Calculations with PBE in the unnamed plane-wave code are used to find at which pressure the band gap of ScGaO3 (R32) comes to 4.016 eV, within 0.030 eV. Runs could be performed at 0, 4, 8 and 16 GPa and at no other settings.

A first calculation at 16 GPa gives 4.221 eV.
With the first run placed at the extreme end of the range and its result too high, the search could only move in one direction. 8 GPa was therefore tried next, giving 4.006 eV.
Since this is within the tolerance of the target value, the search was complete after two runs.